Our task is to find the biaxial strain in the (10-10) plane for which the Fermi velocity of AlGa (R-3m) comes to 13.96 ×10⁵ m/s, allowing a deviation of 0.02 ×10⁵ m/s. The calculations are done with PBE in VASP. Keep in mind that the search is limited to the settings -3, -1.5, 0 and +1.5 %, because runs can only be carried out at these.

The first run, at 0 %, gives 13.80 ×10⁵ m/s. This is too low, and a single run does not tell us which way to go. So we make a second run, at +1.5 %, which gives 13.70 ×10⁵ m/s. Assuming the result changes linearly through the last two runs, the target lies at about −2.4 %. Using the nearest possible setting, −3 %, we obtain 14.12 ×10⁵ m/s. Drawing a straight line through the last two results, we expect the target near −1.3 %. We take the closest setting we can, −1.5 %, and get 13.96 ×10⁵ m/s. That is close enough to the target of 13.96 ×10⁵ m/s, and no further runs were needed. In total the search took four runs.